For TiN (rock salt), the pressure is varied until the density reaches 5.669 g/cm³ within 0.010 g/cm³. All runs use PBEsol in GPAW. Calculations can be performed at 0, 3, 6, 9 and 12 GPa only.

The search starts at 0 GPa, where the result is 5.506 g/cm³.
The current value is too low. Since pressure raises the density, the next run uses 3 GPa, which gives 5.560 g/cm³.
A straight line through the last two runs reaches the target at about 9.1 GPa. The nearest available setting is 9 GPa, which gives 5.663 g/cm³.
The target of 5.669 g/cm³ is met within the tolerance after three runs.